The question is at which pressure the minimum direct gap of Ca2GeSnF8 (P4mm) reaches 3.978 eV, within 0.010 eV. Calculations with r2SCAN+rVV10 in the unnamed code answer it. Runs can be carried out at 0, 1, 2, 3 and 4 GPa and at no other settings.

The search starts at 0 GPa. The result is 4.153 eV.

With the starting setting at the edge of what is available and its result above the target, the search can only proceed in one direction. It moves to 2 GPa, where the calculation returns 4.027 eV.

A linear estimate from the last two runs puts the target near 2.8 GPa. The closest setting that can be used is 3 GPa. The run there gives 3.984 eV.

This is within the tolerance of the target. The search stops here.